Target: a mean nearest-neighbour distance of 2.507 Å, within 0.010 Å. Candidates: 8 crystals that contain phosphorus. Method: PBEsol in VASP 6.6.1, one candidate per run.

We already know the mean atomic mass of all candidates. The table shows it.

```
candidate             mean atomic mass (u)
Rb4PCl (P-6m2)                        68.0
Al4In4Bi4AsP3 (Imm2)                  98.2
Ga4P3F3 (Cm)                          42.9
In2PBr (Pmn2_1)                       85.1
Ge3P4 (I-43d)                         48.8
AlIn7AsP7 (Pm)                        70.2
AlGa6As4P3 (R3m)                      59.9
CuAg3P4Se4 (Pm)                       68.9
```

Earlier results for crystals that contain phosphorus show that a higher mean atomic mass mostly goes with a larger mean nearest-neighbour distance. This guides the choice.

For Ge3P4, the first candidate, the mean nearest-neighbour distance is 2.352 Å. Below the target, the search moves to a higher mean atomic mass and takes AlGa6As4P3 (59.9 u). This gives 2.395 Å. A straight line gives about 88.8 u for the mean atomic mass. Among the remaining crystals, In2PBr (85.1 u) is nearest. The result is 2.628 Å. By a straight line through the last two points, the target lies near a mean atomic mass of 72.0 u. We take AlIn7AsP7, with 70.2 u, and obtain 2.502 Å. The tolerance is met. The search is complete after four runs.